## How to screen crystals of space group R3m for a target maximum zone-centre phonon frequency without LO shift

Using PBEsol in VASP, we will calculate the maximum zone-centre phonon frequency without LO shift of 11 crystals of space group R3m one by one until we find one at 263.1 cm⁻¹, allowing a deviation of 20.0 cm⁻¹. From earlier calculations we already know the bulk modulus of each candidate. The table lists them.

| candidate | bulk modulus (GPa) |
|---|---|
| Li4CuAuSb2 | 60.21 |
| Al7Sb2As2P3 | 70.15 |
| Zn3CdSiSnO8 | 165.36 |
| Al4SbP3 | 74.25 |
| Sc2AlGaN4 | 225.09 |
| Zn3Cd2Te2S3 | 56.08 |
| Mg2Cd2HgTe5 | 39.37 |
| BaSrNF | 55.36 |
| Al3InAs4 | 67.49 |
| YAlO3 | 181.51 |
| MgCdO2 | 108.36 |

Earlier results for crystals of space group R3m show that those with a higher bulk modulus mostly have a higher maximum zone-centre phonon frequency without LO shift. We can use this to guide the choice. The first candidate is Zn3CdSiSnO8, and its maximum zone-centre phonon frequency without LO shift comes out as 748.4 cm⁻¹. Because the result is too high, we choose Mg2Cd2HgTe5, whose bulk modulus of 39.37 GPa is lower. Its result is 269.4 cm⁻¹. This is the crystal we were looking for, so the search is finished.